**Finding the pressure that gives ZnSe (zinc blende) a target band gap**

The question here is at which pressure the band gap of ZnSe (zinc blende) reaches 2.92 eV, within 0.01 eV. We answer it with mBJ calculations in VASP. Structure relaxation was done in an earlier step, using PBEsol. The settings available for a run are 0, 1, 2 and 3 GPa, and nothing in between.

To begin, we calculate at 0 GPa. The result is 2.87 eV. With the first run at the end of the range already too low, every remaining candidate lies on one side. The workflow picks 2 GPa and obtains 2.97 eV. Going by a straight line through the two latest results, the target should be at roughly 1.0 GPa. So we take 1 GPa, the nearest available, and obtain 2.92 eV. Since the value is within the tolerance, the workflow stops at this point.